At which pressure does the mean nearest-neighbour distance of TiSn3Se2S6 (C2) reach 2.5171 Å, within 0.0007 Å? I answer this with r2SCAN calculations in VASP 6.6.1. Runs were possible only at 0, 0.5, 1 and 1.5 GPa, so the answer is limited to these settings.

At 1 GPa, the first result is 2.5125 Å.

So far the result is too low, and pressure usually brings the atoms closer together. I therefore tried 0 GPa next and got 2.5191 Å.

The last two runs, joined by a straight line, point to about 0.30 GPa. I take 0.5 GPa as the nearest setting and obtain 2.5157 Å.

None of the available settings gives a result within the tolerance. The target of 2.5171 Å sits between the values for 0 GPa and 0.5 GPa, which are neighbours. Of the two, 0.5 GPa is closer, at 2.5157 Å. Drawing a straight line between them, I estimate the target at about 0.29 GPa.